Here we search for one setting. What biaxial strain in the (111) plane brings the mean nearest-neighbour distance of CuI (zinc blende) to 2.607 Å? We accept any result within 0.002 Å. The runs use Quantum ESPRESSO with PBE. Our choice is limited to -2, -1, 0 and +2 %. Any other setting is outside what we can compute.

The first run is at 0 %. It gives 2.630 Å.

So far the value is too high. Since stretching a crystal usually moves its atoms apart, the search moves to -2 %. That run gives 2.608 Å. That meets the tolerance. No further runs are needed.